For Ru (fcc), the share of Ru replaced by Rh is varied until the calculated volume per atom equals 14.129 Å³ within 0.010 Å³. All runs use PBE in CP2K. Calculations are available only at the following settings: 0, 25, 50, 75 and 100 %.

At 25 %, the initial run gives 14.002 Å³. Since the result falls short of the target and the direction is not yet known, a further run is made at 75 %, giving 14.125 Å³. This satisfies the tolerance, and the search is concluded.